# Looking through crystals that contain lanthanum for a given Young's modulus

Goal: a Young's modulus of 93.7 GPa, within 5.0 GPa, among 13 crystals that contain lanthanum. The Young's modulus comes from CHGNet 0.3.0 calculations in the chgnet package, one candidate at a time. The mean nearest-neighbour distance of each candidate is known from earlier calculations and is listed below.

| candidate | structure | mean nearest-neighbour distance (Å) |
|---|---|---|
| LaZn | CsCl type | 3.254 |
| La2CoO4 | I4/mmm | 2.232 |
| LaP | rock salt | 3.005 |
| LaSb | rock salt | 3.265 |
| La2TiNiO6 | P4/mmm | 2.090 |
| LaLu2FeO6 | Amm2 | 2.139 |
| La2CdNiO6 | R-3 | 2.034 |
| LaPb3 | Cu3Au type | 3.522 |
| La2TiFeO6 | P4/mmm | 2.127 |
| LaScFeBiO6 | R3 | 2.111 |
| LaPd3 | Cu3Au type | 2.992 |
| LaRh3B | Pm-3m | 2.323 |
| La2TiBiO6 | R3 | 2.137 |

Earlier results for crystals that contain lanthanum show that those with a larger mean nearest-neighbour distance mostly have a lower Young's modulus. This guides the choice of the next candidate.

1. The first candidate is LaPb3, and its Young's modulus comes out as 30.2 GPa.
2. Too low, so I pick LaPd3, whose mean nearest-neighbour distance is smaller at 2.992 Å. Its result is 47.5 GPa.
3. The result is below the target. I turn to a crystal with a smaller mean nearest-neighbour distance, LaRh3B (2.323 Å), which gives 55.4 GPa.
4. Below target. The next choice is La2CdNiO6, with a smaller mean nearest-neighbour distance of 2.034 Å, giving 89.2 GPa.

So this is the crystal that fits the target of 93.7 GPa. The search ends after four runs.